Screening crystals that contain lanthanum by band gap

The task is to find, among 11 crystals that contain lanthanum, a crystal whose band gap is 5.2 eV within 0.1 eV. The calculations use r2SCAN0 in VASP. They are done one candidate at a time. These calculations use structures that were relaxed with PBE.

The mean atomic mass is available for all candidates:

```
candidate	structure	mean atomic mass (u)
LaScAlBiO6	R3	52
LaLuO3	I4/mcm	72
LaInO3	Pnma	60
La2TiO5	Pnma	51
La4ZnHgSe8	I-4	104
Cs2LiLaCl6	P4/mmm	62
La2AlGaO6	R-3	47
LaZnPO	P4/nmm	63
La2TiZnO6	R-3	49
La2MgTiO6	R-3	45
LaTaO4	Cmmm	64
```

For crystals that contain lanthanum, mean atomic mass and band gap tend to move in opposite directions. A higher mean atomic mass mostly means a smaller band gap. This trend steers the search.

1. The search begins with LaZnPO, which gives 2.4 eV.
2. The result is too low. La2MgTiO6 has a lower mean atomic mass, namely 45 u. It comes out at 5.9 eV.
3. Linear estimate from the last two results: mean atomic mass about 49 u. Closest remaining candidate La2TiZnO6 (49 u) gives 5.8 eV.
4. Too high. The next choice is LaInO3, whose mean atomic mass is higher, at 60 u. Its result is 5.2 eV.

That crystal meets the target of 5.2 eV. The search ends after four runs.